# Which of the crystals of four elements has the wanted effective electron mass

The task is to find, among 8 crystals of four elements, a crystal with an effective electron mass of 0.6 mₑ, give or take 0.1 mₑ. We compute the candidates one by one with mBJ in VASP. The structures were relaxed beforehand with r2SCAN.

Earlier calculations provide the following values of minimum direct gap for the candidates.

```
candidate   structure  minimum direct gap (eV)
MgPb4Se2S3         Cm                      1.7
TiSnPb2O6       Fm-3m                      3.3
ScGa2In3N6       C2/m                      2.6
Rb2InAgCl6      Fm-3m                      2.5
Zn3HgSeS3         R3m                      2.2
Ba2ZrHfO6       Fm-3m                      4.5
TaPb2BiO6        C2/m                      3.2
Ba3HfTi2O9      P-3m1                      3.3
```

We use a trend from earlier results for crystals of four elements: where the minimum direct gap is larger, the effective electron mass is mostly larger.

1. First candidate: MgPb4Se2S3, with 0.3 mₑ.
2. Too low. Next is ScGa2In3N6, whose minimum direct gap is larger, at 2.6 eV. The result is 0.2 mₑ.
3. ScGa2In3N6 does not follow the rule of thumb and lands further off. The minimum direct gap is not the whole story. We go on. Since the result is too low, the next candidate has a larger minimum direct gap: Ba2ZrHfO6, at 4.5 eV, giving 0.6 mₑ.

This crystal is the one we were looking for.